Tuning the band gap of SiGeN2O (P2_1) by thickness of a film with (001) faces

For SiGeN2O (P2_1), we seek the thickness of a film with (001) faces at which the band gap equals 2.81 eV within 0.01 eV, using PBEsol calculations in Quantum ESPRESSO. For reference, the available settings are 4.8, 9.6, 14.4 and 19.3 Å, and no others.

Starting at 4.8 Å, the calculation gives 2.50 eV. Since the first run already used the outermost setting and fell short, only one side of the range is left to try. With 9.6 Å, the value comes out at 2.68 eV. The last step went the right way but not far enough, so the next run is at 14.4 Å, further on. It gives 2.77 eV. Continuing in the same direction, the next run is at 19.3 Å, with a result of 2.80 eV. The value is now close enough to 2.81 eV, and the search ends after four runs.

The table below lists every run described above, in the order in which they were made.

```json
[
  {"thickness (Å)": 4.8, "band gap (eV)": 2.50},
  {"thickness (Å)": 9.6, "band gap (eV)": 2.68},
  {"thickness (Å)": 14.4, "band gap (eV)": 2.77},
  {"thickness (Å)": 19.3, "band gap (eV)": 2.80}
]
```